For WMoSe4 (P-6m2), find the biaxial strain in the (0001) plane that gives a volume per atom of 19.976 Å³, within 0.040 Å³. Method PBE+D3(BJ), program GPAW. Only -0.75, 0, +0.75 and +1.5 % are available as settings.

At 0 % the result is 19.741 Å³. So far the value is too low. It is known that stretching a crystal usually gives it more volume, so the next run uses +0.75 % and gives 19.979 Å³. The target of 19.976 Å³ is met within tolerance, so the search stops here.